The aim was to find the biaxial strain in the plane normal to [001] at which the pressure of BeO (wurtzite) reached 3.31 GPa, within 0.70 GPa. Calculations with r2SCAN in the unnamed code were used. Runs were possible only at -4.06, -0.79, -0.37, +1.95, +2.09 and +2.72 %.

At -4.06 %, the first run gave 18.11 GPa. The last value came out too high. As stretching a crystal lowers the pressure in it, the appropriate side was clear, and +1.95 % produced -6.63 GPa.

A straight line through the last two runs reached the target at about -0.46 %. The nearest available setting, -0.37 %, gave 1.40 GPa. A linear estimate from the last two runs put the target near -0.92 %. The run at -0.79 %, the closest setting available, gave 3.04 GPa. This was within the tolerance, and the search for 3.31 GPa ended after four runs.